Among 10 films with (11-20) faces, the aim is to find a crystal with an electron affinity of 3.08 eV, within 0.04 eV. The calculations use PBE in Quantum ESPRESSO 7.5 and treat one candidate at a time. Structural relaxation had been done earlier, with PBEsol. The table below collects the band gap of the candidates, as found in earlier calculations.

```
candidate,crystal structure,film,band gap (eV)
GaInSbAs(11-20),R3m,8.6 Å,0.8
Pb2TeSe(11-20),R-3m,8.9 Å,0.9
SiGe2Sn(11-20),R3m,"4.1 Å, H-capped",1.9
MgO(11-20),P6_3/mmc,5.2 Å,3.0
B3BiSbAs(11-20),P3m1,7.3 Å,0.2
MgTe(11-20),–,"9 Å, Te at the surface",2.7
Pb2TeS(11-20),R-3m,4.4 Å,1.5
TlBiTeSe(11-20),R3m,8.7 Å,0.9
SnPbSeS(11-20),R3m,8.4 Å,0.9
BN(11-20),wurtzite,6.4 Å,3.6
```

Since earlier results for films with (11-20) faces show that those with a larger band gap mostly have a smaller electron affinity, the band gap of each candidate offered a guide to where its electron affinity would lie. The search starts with B3BiSbAs(11-20), which gives an electron affinity of 4.38 eV. The result is too high. Turning to a larger band gap, the next candidate is MgO(11-20) (3.0 eV), which gives 2.31 eV. According to a straight line through the last two results, a band gap of about 2.0 eV should meet the target. The closest of the remaining crystals is SiGe2Sn(11-20), with 1.9 eV, which gives 3.10 eV. This is the crystal sought, since its result meets the target of 3.08 eV.